We determine the pressure at which the lattice parameter a of NaScHf2O6 (Pmm2) reaches 3.986 Å, within 0.002 Å, using PET-MAD-S 1.6 calculations in UPET. Calculations are available only at 0, 1.5, 3 and 4.5 GPa.

Starting at 0 GPa, we obtain 4.000 Å.

It is known that pressure usually shortens the lattice parameters. As the result was too high, the search moved to 3 GPa and obtained 3.972 Å.

The linear estimate from the last two runs places the target near 1.5 GPa. We run at 1.5 GPa, the closest available setting, and obtain 3.986 Å.

This value falls within the tolerance, and no further runs are needed.